# Search among crystals that contain barium for a target band gap

We look for a crystal among 10 crystals that contain barium with a band gap of 0.643 eV, to within 0.100 eV. Each run covers one candidate, with rev-vdW-DF2 in Quantum ESPRESSO. All calculations use structures relaxed with PBEsol.

The mean atomic mass of each candidate is already known:

| candidate | structure | mean atomic mass (u) |
|---|---|---|
| BaTiO3 | P6_3/mmc | 47 |
| BaTiO3 | cubic perovskite | 47 |
| Ba3ZrHf2O9 | P4/mmm | 67 |
| BaClF | P4/nmm | 64 |
| BaLiAgGeSe4 | I-4 | 80 |
| BaHgP | P6_3/mmc | 123 |
| BaSrTi2O6 | P4mm | 42 |
| BaAgP | P6_3/mmc | 92 |
| BaInP | P6_3/mmc | 94 |
| BaTiO3 | Amm2 | 47 |

The choice is guided by earlier results for crystals that contain barium: there, a higher mean atomic mass mostly means a smaller band gap.

Starting with Ba3ZrHf2O9, we obtain a band gap of 3.389 eV. This is too high, so next is a crystal with a higher mean atomic mass: BaHgP, with 123 u. It gives 0.000 eV. Since the value is too low, we pick BaInP, whose mean atomic mass is lower at 94 u. The result is 0.000 eV. The result is below the target, so the next candidate has a lower mean atomic mass. BaLiAgGeSe4, at 80 u, gives 0.613 eV. This crystal is therefore the one looked for. Search complete after four runs.